A Debye temperature of 328 K, to within 6 K, is sought among 15 crystals that contain cadmium. One candidate at a time is calculated with PBEsol in VASP 6.6.1.

The mean atomic mass of each candidate is already known and is listed below.

| candidate | mean atomic mass (u) |
|---|---|
| ZnCd3Se4 (P-43m) | 89.81 |
| K3CdH5 (I4/mcm) | 26.08 |
| ZnCd2Se3 (P3m1) | 87.85 |
| MgCdO2 (R3m) | 42.18 |
| Cd4P6ICl (C2) | 66.49 |
| ZnCdSe2 (P-4m2) | 83.93 |
| Cd2AsP3 (C2) | 65.44 |
| Cd4TeSeS2 (Pmm2) | 90.04 |
| Cd4TeS3 (Cm) | 84.18 |
| Al2Cd (Immm) | 55.46 |
| Zn3CdO4 (P3m1) | 46.57 |
| Mg3CdO4 (P-43m) | 31.17 |
| Cd4TeSeS2 (Cm) | 90.04 |
| Zn3CdSe2S2 (Cmm2) | 66.33 |
| CdHgS2 (Cm) | 94.28 |

Earlier results for crystals that contain cadmium show that a higher mean atomic mass mostly goes with a lower Debye temperature. This is used to guide the choice of candidates. For Cd4TeS3, the first candidate, a Debye temperature of 194 K is calculated. The value falls short of the target. Next, MgCdO2 is chosen for its lower mean atomic mass (42.18 u), and 333 K is obtained. This is the crystal that was sought, and the search ends after two runs.